For Bi2Se3 (Pnma), we search for the biaxial strain in the (100) plane that gives a volume per atom of 28.07 Å³, with a tolerance of 0.06 Å³. The calculations use PBE+D3(BJ) in VASP 6.6.1. The settings we are able to run are -2, -1, 0, +1 and +2 %, and no others.

Our starting point is 0 %, with a result of 27.45 Å³. A value that is too low has to be corrected, and because stretching a crystal usually gives it more volume, the correction means going to +1 %. That run gives 27.75 Å³.

From the last two runs, a linear estimate puts the target at roughly +2.1 %. We run at +2 %, as close as we can get, and obtain 28.05 Å³. This value is close enough to the target, and we stop after three runs.

For reference, here are all of the runs in the order they were carried out.

\begin{tabular}{lr}
\hline
strain (\%) & volume per atom (Å³) \\
\hline
0 & 27.45 \\
1 & 27.75 \\
2 & 28.05 \\
\hline
\end{tabular}